Among 15 crystals that contain phosphorus, I am looking for one with a band gap of 1.5 eV, within 0.1 eV. I calculate the band gap one candidate at a time with HSE06@PBE in GPAW. Before these calculations, the structures had been relaxed with PBE.

The mean atomic mass of each candidate is already known and is listed below.

| candidate | mean atomic mass (u) |
|---|---|
| Al3As2P (Imm2) | 43.63 |
| Al2SbP (Ima2) | 51.67 |
| Na2Tl2PBr (P4mm) | 94.27 |
| Mg2PBr (R3m) | 39.87 |
| B3P2N (P3m1) | 18.06 |
| Al4In4SbAs3P4 (R3m) | 64.85 |
| Al4Ga3As6P (Cm) | 56.97 |
| Al5As4P (Imm2) | 46.56 |
| AlBP2 (P-4m2) | 24.93 |
| GaIn3P4 (P-4m2) | 67.26 |
| AlGa2SbP2 (I-4m2) | 58.36 |
| GaIn2BP4 (P-4m2) | 54.26 |
| LiBeP (P4/nmm) | 15.64 |
| Al3Ga3AsP5 (P1) | 43.33 |
| LiPN2 (I-42d) | 16.48 |

To choose the next candidate, I relied on earlier results for crystals that contain phosphorus: in these, a higher mean atomic mass mostly comes with a smaller band gap.

Starting with LiBeP, I get 1.8 eV for the band gap.

The value is above the target. I therefore chose AlBP2, with its higher mean atomic mass of 24.93 u, and got 1.4 eV.

With this result, I have found the crystal I was looking for, after two runs.